### Protocol: the biaxial strain in its plane needed for a target band gap of WTeSe (single layer)

I want to find the biaxial strain in its plane at which WTeSe (single layer) has a band gap of 1.453 eV, within 0.040 eV. For this, I run HSE06@PBE calculations in GPAW. The crystal structures were relaxed beforehand with r2SCAN. The protocol allows runs at 0, +1.2, +2.4 and +4.8 % and at no other settings.

I begin with a run at +4.8 % and obtain 1.011 eV.

The first run, at the extreme end of the available settings, gave a result that was too low, so only the settings on one side of it remain. I continue with +1.2 %, which gives 1.603 eV.

I estimate the target at about +2.1 % with a straight line through the previous two runs. Running at +2.4 %, the nearest setting, I obtain 1.461 eV.

That meets the target of 1.453 eV within the tolerance, and the search ends after three runs.